# Biaxial strain in the (0001) plane required for a target mean nearest-neighbour distance in AlGa2InO6 (R3)

For AlGa2InO6 (R3), runs with PBE in VASP 6.6.1 were used to locate the biaxial strain in the (0001) plane that gives a mean nearest-neighbour distance of 1.9610 Å ± 0.0008 Å. The search is restricted to the computed settings, namely -0.5, 0, +0.5 and +1 %.

The run at 0 %, the first of the series, gives 1.9558 Å. As stretching a crystal usually moves its atoms apart, and the value obtained so far was too low, the search continued with +1 %. The result was 1.9671 Å. From the last two points, a linear estimate puts the target at roughly +0.46 %. The nearest setting is +0.5 %, where the result is 1.9613 Å. This value lies within the tolerance of the target, and the search stops after three runs.